### Which share of Al replaced by Sc gives GaAl3N4 (Pm) the wanted lattice parameter b

We look for the share of Al replaced by Sc that brings the lattice parameter b of GaAl3N4 (Pm) to 3.3534 Å (tolerance 0.0200 Å), calculating with PBE in VASP. Only the settings 0, 33.3, 66.7 and 100 % are available for runs.

A first run at 33.3 % yields 3.2450 Å. The result lies below the target. To find the direction, a second run at 100 % follows, giving 3.6219 Å. A straight line through the two latest runs hits the target near 52 %, so the next run is at 66.7 %. It gives 3.3554 Å. This meets the target of 3.3534 Å within tolerance, and the search ends after three runs in total.